# The mean nearest-neighbour distance of Ca2SnO4 (Pbam) as a function of thickness of a film with (100) faces

The question for Ca2SnO4 (Pbam) is which thickness of a film with (100) faces puts its mean nearest-neighbour distance at 2.1293 Å, allowing 0.0007 Å either way. We find out with PBEsol calculations in the unnamed code. Calculations were possible only at 5.7, 8.6, 11.5 and 14.3 Å.

At 14.3 Å, the first calculation gives 2.1309 Å. With the first run at an extreme setting and its value too high, every remaining setting lies on one side of it. Of these, we take 11.5 Å next, and it gives 2.1292 Å. This run, at 11.5 Å, gives 2.1292 Å and meets the target, so we stop after two runs.